Target: a maximum zone-centre phonon frequency without LO shift of 160.12 cm⁻¹, within 20.00 cm⁻¹, among 9 crystals of three elements. Candidates were calculated one by one with PBE+D3(BJ) in SIESTA. Previous calculations provide the bulk modulus for every candidate, listed below.

| candidate | bulk modulus (GPa) |
|---|---|
| MgGeN2 (R3m) | 125.07 |
| BiSbI6 (R3) | 14.36 |
| Ga2TeSe (P-3m1) | 32.10 |
| Na6BiAs (P-6m2) | 21.61 |
| Mg3GeO4 (Cmmm) | 140.06 |
| Mg3Ag2S4 (P-43m) | 53.61 |
| RbLaCl4 (R-3m) | 25.80 |
| ZnGeN2 (R-3m) | 204.37 |
| MgZn3Se4 (Pmm2) | 54.78 |

For crystals of three elements, earlier results show that a higher bulk modulus mostly goes with a higher maximum zone-centre phonon frequency without LO shift. The choice of candidate follows this.

Starting with ZnGeN2, we obtain 622.95 cm⁻¹.

Above the target, hence a lower bulk modulus: MgZn3Se4, with 54.78 GPa, gives 320.23 cm⁻¹.

That is too high, so next is a crystal with a lower bulk modulus: BiSbI6, at 14.36 GPa. It gives 155.58 cm⁻¹.

This meets the target of 160.12 cm⁻¹, so it is the crystal in question.